We search for the biaxial strain in the (0001) plane that brings the density of Ge3N4 (P6_3/m) to 4.99 g/cm³, allowing 0.02 g/cm³, using PBE in the unnamed plane-wave code. Only the settings 0, +1, +2 and +3 % can be computed, and the search is restricted to them.

We start at 0 % and obtain 5.10 g/cm³. The current result is too high, and stretching a crystal usually lowers its density. The search accordingly continues with +1 % and obtains 5.02 g/cm³. Going further in the same direction, the run at +2 % gives 4.94 g/cm³. Between the neighbouring settings +1 % and +2 %, the result passes 4.99 g/cm³, but neither setting lands within the tolerance. The best available is +1 %, which gives 5.02 g/cm³. Interpolating linearly between the two results gives an estimate of about +1.4 %.